We ask at which pressure the mean nearest-neighbour distance of HgPbTeSe (P4/mmm) reaches 2.87 Å, within 0.01 Å. We answer this with PET-OMAD-S calculations in UPET. Calculations are available only at 0, 2, 4 and 6 GPa.

We start at 0 GPa. This gives 2.94 Å. The current result is too high. It is known that pressure usually brings the atoms closer together. This points to 2 GPa, which yields 2.91 Å. The last two runs define a straight line. This line meets the target at about 4.7 GPa. We use 4 GPa, the nearest available setting, and obtain 2.89 Å. A straight line through the last two runs reaches the target near 6.0 GPa. The nearest available setting is 6 GPa. It gives 2.87 Å. This is within the tolerance, so no further run is needed.